**A screen of films with (001) faces that contain silver for a chosen work function**

To find a crystal with a work function of 4.32 eV (tolerance 0.02 eV) among 12 films with (001) faces that contain silver, we calculated candidates individually with PBEsol in the unnamed plane-wave code. Earlier calculations provide the mean nearest-neighbour distance for every candidate, as given below.

```
candidate,crystal structure,film,mean nearest-neighbour distance (Å)
In3Ag2Sn2(001),–,"7 Å, Sn at the surface",2.929
V8Ag5Pd5(001),–,"7 Å, Ag at the surface",2.500
Al3Ag2(001),–,"10 Å, Ag at the surface",2.749
Fe2Ag3(001),–,"10 Å, Fe at the surface",2.719
InCu2Ag2Sn(001),–,"13 Å, In at the surface",2.684
Al2Co3Ag(001),–,"12 Å, Ag at the surface",2.444
CuAgSn(001),I4/mmm,19.9 Å,2.667
In3Ag2Au2(001),–,"7 Å, Au at the surface",2.726
In2Ag3(001),–,"10 Å, In at the surface",2.867
ZrAg(001),P4/nmm,6.5 Å,2.857
Cu2Ag2PdSn(001),–,"13 Å, Pd at the surface",2.659
ZrHfAg(001),–,"12 Å, Hf at the surface",2.944
```

The choice of the next candidate was based on earlier results for films with (001) faces that contain silver, in which a larger mean nearest-neighbour distance mostly accompanies a smaller work function.

For ZrAg(001), the first candidate, the calculated work function is 4.02 eV. Next, InCu2Ag2Sn(001) was chosen for its smaller mean nearest-neighbour distance of 2.684 Å, since the previous value was too low. It yields 4.36 eV. From the last two results, a straight line meets the target at a mean nearest-neighbour distance of roughly 2.704 Å. Among those left, Fe2Ag3(001) is nearest with 2.719 Å, and its result is 4.22 eV. With the results in hand and the search rule applied, the wanted crystal is expected to have a mean nearest-neighbour distance between 2.684 Å and 2.719 Å. Among the candidates not yet tried, none lies in that range, and the search therefore ends here. The closest value was found for InCu2Ag2Sn(001), namely 4.36 eV.